At which biaxial strain in the (001) plane does the in-plane stress of Hf3W4Si5 (Cm) reach −4.17 GPa, within 0.40 GPa? Calculations with PBE in SIESTA are used to find out. Calculations are available only at -1.5, -0.75, +0.75 and +1.5 %.

The first run, at −0.75 %, gives −2.04 GPa.
So far the result is too high. It is known that more stretching needs more tensile stress. The search therefore moves to −1.5 %, which gives −4.18 GPa.
The target was −4.17 GPa. This result is within the tolerance, so no further run is needed.